Using vdW-DF-C09 in SIESTA, we calculate the density of states near the Fermi level of 8 crystals with the Heusler structure that contain silver one after the other until one of them comes within 0.02 states/eV per atom of 0.24 states/eV per atom.

The candidates and their volume per atom, as known from earlier calculations, are these:

| candidate | volume per atom (Å³) |
|---|---|
| MgInAg2 | 18.635 |
| MgScAg2 | 18.447 |
| LaInAg2 | 22.564 |
| MgCdAg2 | 18.031 |
| LiMg2Ag | 18.075 |
| MgAlAg2 | 16.896 |
| LaMgAg2 | 22.720 |
| MgZnAg2 | 16.275 |

Among crystals with the Heusler structure that contain silver, a larger volume per atom mostly goes with a higher density of states near the Fermi level, according to earlier results. This guided which candidate to try next.

For MgAlAg2, the first candidate, the calculated density of states near the Fermi level is 0.21 states/eV per atom. To bring the value up, we take MgCdAg2, which has a larger volume per atom (18.031 Å³). This gives 0.26 states/eV per atom. This crystal therefore meets the requirement, which completes the search after two runs.